The question here is which of 14 crystals of space group Pm that contain nitrogen has a band gap of 2.24 eV, within 0.10 eV. The band gap is calculated one candidate at a time with PBEsol in GPAW. The geometries were taken from an earlier relaxation with r2SCAN. Known values of the mean atomic mass for the candidates are collected in this table.

```
candidate      mean atomic mass (u)
Si3Ge3N8                       29.6
Ge3Sn3N8                       49.0
Sc3In2As3N8                    43.8
ZrHfTiRuN4                     59.3
Al3InN4                        31.5
YScInN3                        48.5
NbW2CN2                        83.4
In3BN4                         51.4
Si5GeN8                        23.2
Hf6CN3                        112.5
Sc3Ga2In2AsN8                  43.2
Si2SnN4                        33.0
Al4SbPN2                       36.1
Hf3Ge3N8                       61.8
```

Earlier results for crystals of space group Pm that contain nitrogen show that those with a higher mean atomic mass mostly have a smaller band gap. This guides the choice of the next candidate.

The search begins with Hf3Ge3N8. Its calculated band gap is 1.30 eV. The result lies below the target. We therefore move to a lower mean atomic mass and calculate Sc3In2As3N8 (43.8 u), which yields 0.49 eV. For Sc3In2As3N8 the value moved the wrong way, which shows that the mean atomic mass is not the only factor. The search continues from here. Since the value is too low, the next candidate is Si5GeN8, with a lower mean atomic mass of 23.2 u. Its result is 4.04 eV. Following a straight line through the last two results, the target should lie near a mean atomic mass of 33.6 u. The closest remaining candidate, Si2SnN4 at 33.0 u, gives 2.18 eV. The search is complete after four runs, with this crystal as the result.